### Searching crystals of space group I4/mmm that contain tellurium for a wanted volume per atom

Among 14 crystals of space group I4/mmm that contain tellurium, we look for one that reaches a volume per atom of 29.874 Å³, within 0.500 Å³, calculating each candidate with r2SCAN in VASP. The table below lists the mean atomic mass of each candidate, which is already known:

```json
[
  {"candidate": "MgPb2TeSe2", "mean atomic mass (u)": 121},
  {"candidate": "Ge3Te2S", "mean atomic mass (u)": 84},
  {"candidate": "Cd3Te2S", "mean atomic mass (u)": 104},
  {"candidate": "In2TeO2", "mean atomic mass (u)": 78},
  {"candidate": "InTe", "mean atomic mass (u)": 121},
  {"candidate": "Cu2Pt2Te3S", "mean atomic mass (u)": 117},
  {"candidate": "Sn3Te2S", "mean atomic mass (u)": 107},
  {"candidate": "Ag2Sb2TeSe3", "mean atomic mass (u)": 103},
  {"candidate": "Pb3Te2S", "mean atomic mass (u)": 151},
  {"candidate": "Sn5Te4", "mean atomic mass (u)": 123},
  {"candidate": "Gd2TeO2", "mean atomic mass (u)": 95},
  {"candidate": "MgPb2Te2Se", "mean atomic mass (u)": 129},
  {"candidate": "La3TeS2", "mean atomic mass (u)": 101},
  {"candidate": "La2TeO2", "mean atomic mass (u)": 87}
]
```

Among crystals of space group I4/mmm that contain tellurium, a higher mean atomic mass mostly goes with a larger volume per atom, as earlier results show. The search uses this to choose its candidates. The search starts with Ge3Te2S, whose volume per atom comes out as 24.441 Å³. The result lies below the target. We therefore turn to Cd3Te2S, whose mean atomic mass of 104 u is higher, and obtain 26.068 Å³. The last two points, on a straight line, place the target near a mean atomic mass of 151 u. We choose Pb3Te2S, whose mean atomic mass of 151 u comes closest, and obtain 32.276 Å³. A straight line through the last two results puts the target at a mean atomic mass of about 133 u. Among the crystals left, MgPb2Te2Se comes nearest with 129 u, and it gives 31.238 Å³. A lower mean atomic mass should bring the value down, so we try Sn5Te4 (123 u) and find 35.040 Å³. Sn5Te4 does not follow the rule of thumb: its result lies further from the target, so more than the mean atomic mass matters. Since the value is too high, we choose Sn3Te2S, with a lower mean atomic mass of 107 u. The calculation gives 29.849 Å³. This value meets the target of 29.874 Å³, so the search has found its crystal.